This section seeks, among 15 crystals of three elements, a crystal whose density equals 2.959 g/cm³ to within 0.300 g/cm³, with each candidate calculated in turn using PET-OMat-S as implemented in UPET 0.3.1. The table below lists the candidates together with their mean atomic mass, which is already known.

\begin{tabular}{lrr}
\hline
candidate & structure & mean atomic mass (u) \\
\hline
NbSiC2 & P-4m2 & 36.3 \\
CsCuBr3 & P6\_3/mmc & 87.2 \\
Fe7NiPt8 & Cmmm & 125.6 \\
In8AsN7 & Fmm2 & 68.2 \\
CoNi2Ru & R-3m & 69.3 \\
ZrNbZn2 & Amm2 & 78.7 \\
W2MoSi6 & Fmmm & 70.2 \\
GeSn2N4 & I-42d & 52.3 \\
AlB4P5 & Cm & 22.5 \\
La2CuAg & P4/mmm & 112.3 \\
TaMnZn & Ama2 & 100.4 \\
Hg2PCl & P3m1 & 116.9 \\
TiMnRh2 & Heusler & 77.2 \\
Zn2SiO4 & I-42d & 31.8 \\
CaLa3In4 & I4mm & 114.5 \\
\hline
\end{tabular}

Among crystals of three elements, a higher mean atomic mass has mostly gone together with a higher density in earlier results, which provides a guide for the search.

Starting with La2CuAg, the calculation gives a density of 7.112 g/cm³. With the value too high, the next choice is W2MoSi6, which has a lower mean atomic mass of 70.2 u and gives 8.548 g/cm³. The result for W2MoSi6 moved away from the target, contrary to the rule of thumb, which shows that the mean atomic mass is not all that counts. The search nevertheless continues. With the value too high, the next choice is AlB4P5, which has a lower mean atomic mass of 22.5 u and gives 2.808 g/cm³. It follows that this is the crystal being looked for, found after three runs.